Calculations with GPAW 26.7.0 at the LDA level were used to find the strain along [100] under uniaxial stress for which the net spin moment per atom of MnFeNiPt (Pmmm) lies within 0.01 μB of 1.71 μB. All structures had first been relaxed using PBE. Only a fixed set of settings could be run, namely -3, -1.5, 0, +1.5 and +3 %.

My first calculation was made at 0 % and gave 1.69 μB. The result lay below the target, and with only one run the direction was unclear. A run at -1.5 % gave 1.72 μB. This is within the tolerance, so the search ended there after two runs. Between the runs, the value of 1.71 μB would be met exactly at roughly -1.00 %.